Take Ga2O3 (C2/m). Which biaxial strain in the (001) plane gives it a density of 5.679 g/cm³, to within 0.020 g/cm³? We'll find out by running GFN1-xTB in tblite 0.8.0. Runs are possible at -1.5, 0, +1.5 and +3 %. That's the full list.

First run: 0 %. Result: 5.567 g/cm³. So far the value is too low. We know that stretching a crystal usually lowers its density. So the next setting is -1.5 %. It gives 5.687 g/cm³. Close enough to 5.679 g/cm³. We can stop.